Locating the target maximum zone-centre phonon frequency without LO shift in a screen of crystals that contain selenium

The task is to find, among 12 crystals that contain selenium, one with a maximum zone-centre phonon frequency without LO shift of 437.23 cm⁻¹ within 10.00 cm⁻¹. The maximum zone-centre phonon frequency without LO shift is calculated with PBE+D3(BJ) in the unnamed plane-wave code, candidate by candidate.

The table lists the mean nearest-neighbour distance of each candidate as obtained in earlier calculations.

```
candidate	structure	mean nearest-neighbour distance (Å)
TaSeS	P-6m2	2.5315
Re2SeS3	P3m1	2.4122
HfTaSe4	C2/m	2.6126
Bi3SbTe3Se3	R3m	2.9834
TiPtSe2S2	P2/m	2.4569
W4SeS7	P3m1	2.4185
MoSnTe2Se2	P-6m2	2.8978
BiSbSe3	R3m	2.8645
YNbSe4	P-6m2	2.7231
Ti2SeS3	P3m1	2.4293
ZrPtSe2S2	P-3m1	2.5325
SeS2	C2	2.1414
```

For crystals that contain selenium, earlier results link a larger mean nearest-neighbour distance mostly to a lower maximum zone-centre phonon frequency without LO shift. The next candidate is chosen accordingly.

The first candidate is ZrPtSe2S2, with a maximum zone-centre phonon frequency without LO shift of 326.34 cm⁻¹. Since the value is too low, we pick SeS2, whose mean nearest-neighbour distance is smaller at 2.1414 Å. The result is 434.60 cm⁻¹. With the target, 437.23 cm⁻¹, met, this is the crystal sought. The search ends after two runs.